Question: which of these 11 crystals of space group Imm2 reaches a formation energy of -0.43 eV/atom, within 0.09 eV/atom? I answer it by calculating candidates one by one with r2SCAN in the unnamed code. Earlier calculations give the mean nearest-neighbour distance of each candidate, as listed below.

```json
[
  {"candidate": "GeSb2Te3Se", "mean nearest-neighbour distance (Å)": 2.76},
  {"candidate": "W4Si3Ge5", "mean nearest-neighbour distance (Å)": 2.62},
  {"candidate": "AlGa4P5", "mean nearest-neighbour distance (Å)": 2.36},
  {"candidate": "LuYGa2O6", "mean nearest-neighbour distance (Å)": 2.01},
  {"candidate": "GaIn2Sb3", "mean nearest-neighbour distance (Å)": 2.72},
  {"candidate": "Al2Ga3Sb4As", "mean nearest-neighbour distance (Å)": 2.61},
  {"candidate": "HfTaWC3", "mean nearest-neighbour distance (Å)": 2.22},
  {"candidate": "MgZn2O3", "mean nearest-neighbour distance (Å)": 1.97},
  {"candidate": "K4HfCO6", "mean nearest-neighbour distance (Å)": 1.94},
  {"candidate": "MgZn4O5", "mean nearest-neighbour distance (Å)": 1.97},
  {"candidate": "Ga5As4P", "mean nearest-neighbour distance (Å)": 2.42}
]
```

Among crystals of space group Imm2, a larger mean nearest-neighbour distance has mostly gone with a higher formation energy in earlier results, and this guides my choice.

The first candidate is Al2Ga3Sb4As. Its formation energy is -0.28 eV/atom.

The result is above the target. Next I try Ga5As4P, whose mean nearest-neighbour distance is smaller (2.42 Å), and obtain -0.47 eV/atom.

This crystal meets the requirement, and the search ends.